Using PET-OMAD-S in UPET 0.3.1, we calculate the transverse speed of sound of 17 crystals that contain phosphorus one by one until one reaches 3.829 km/s within 0.080 km/s. Earlier calculations have already provided the mean nearest-neighbour distance of every candidate:

| candidate | structure | mean nearest-neighbour distance (Å) |
|---|---|---|
| GaInAsP3 | P3m1 | 2.409 |
| KCuP | P6_3/mmc | 2.619 |
| Al3GaP4 | P-43m | 2.364 |
| Ga2InP3 | I-4m2 | 2.395 |
| Ca2As5P | Cm | 2.529 |
| In7As2P5 | C2 | 2.558 |
| Al4AsP3 | P-43m | 2.384 |
| B3PN2 | Imm2 | 1.644 |
| In4Sb2AsP | Cm | 2.645 |
| MoPN3 | Amm2 | 1.710 |
| Al2InP3 | P3m1 | 2.391 |
| Al5In3Sb3As2P3 | Pm | 2.480 |
| In6SbAs4P | P3m1 | 2.629 |
| TaNb2P3 | P-3m1 | 2.494 |
| In4B2Sb3P3 | P3m1 | 2.384 |
| CaPd2P2 | I4/mmm | 2.468 |
| Al2AsP | I-42d | 2.394 |

Among crystals that contain phosphorus, a larger mean nearest-neighbour distance has mostly gone with a lower transverse speed of sound in earlier results, and the choice follows this. We start with GaInAsP3. Its transverse speed of sound comes out as 2.251 km/s. This is too low, so next is a crystal with a smaller mean nearest-neighbour distance: Al3GaP4, with 2.364 Å. It gives 3.930 km/s. Above target. The next candidate, Al4AsP3, has a larger mean nearest-neighbour distance of 2.384 Å and gives 3.858 km/s. With the target, 3.829 km/s, met, this is the crystal sought. The search ends after three runs.